**Tuning the mean nearest-neighbour distance of ZrHf3TeSe7 (single layer) by share of Hf replaced by Ti**

Calculations with PBEsol in VASP 6.6.1 are used to find the share of Hf replaced by Ti at which the mean nearest-neighbour distance of ZrHf3TeSe7 (single layer) comes to 2.561 Å, to within 0.006 Å. Calculations are available only at 0, 33.3, 66.7 and 100 %.

The first run, at 33.3 %, gives 2.622 Å. The value is too high, and one run alone does not indicate the direction of change. A second run at 0 % is therefore made, giving 2.668 Å.

A straight line through the last two runs reaches the target at about 77 %. The nearest available setting lies at 66.7 %, where the result is 2.586 Å. On a linear estimate from the last two points, the target would be met at about 87 %. A run at 100 %, the nearest setting available, gives 2.558 Å. This is within the tolerance of the target, and the search ends here.